## Adjusting strain along [100] under uniaxial stress to obtain a given transverse strain for Al4CuRu (C2/m)

The question is at which strain along [100] under uniaxial stress the transverse strain of Al4CuRu (C2/m) reaches 0.568 %, within 0.100 %. I answer it with PBEsol calculations in VASP. I can run the calculations only at the following settings: -3, -1.5, +1.5 and +3 %.

I start at +3 %. The result is −1.039 %.

So far the value is too low. It is known that a crystal that is stretched in one direction usually shrinks across it. I therefore choose +1.5 % as the next setting and obtain −0.516 %.

I estimate the target at about −1.6 % with a straight line through the previous two runs. Running at −1.5 %, the nearest setting, I obtain 0.571 %.

The result lies within the tolerance. I end the search after three runs.